Calculations with SevenNet-0 in SevenNet are used to search 8 crystals that contain oxygen. The target is a shear modulus of 21.15 GPa, with a tolerance of 2.00 GPa. One candidate is calculated at a time. The formation energy of each candidate is known from earlier calculations. The values are listed below.

| candidate | structure | formation energy (eV/atom) |
|---|---|---|
| In6IrSi2O8 | Fm-3m | -1.6235 |
| Zn2GaNO2 | Cmc2_1 | -1.1461 |
| ZnO | zinc blende | -1.4646 |
| HfTiTaRuO8 | P-1 | -2.6201 |
| NaCaO2 | P4/mmm | -1.8709 |
| K2ZnS2O6 | R-3m | -1.5884 |
| Mg4ZnCdO6 | C2/m | -2.1807 |
| ZnSiO3 | R32 | -2.0468 |

Earlier results for crystals that contain oxygen show a pattern. Those with a higher formation energy mostly have a lower shear modulus. This guides the choice of candidates.

First, HfTiTaRuO8 is calculated. Its shear modulus is 72.20 GPa. This is too high. The next candidate should have a higher formation energy. We take K2ZnS2O6, with a formation energy of -1.5884 eV/atom. It gives 23.14 GPa. This meets the target. The value for K2ZnS2O6 is 23.14 GPa, close enough to 21.15 GPa. The search took two runs.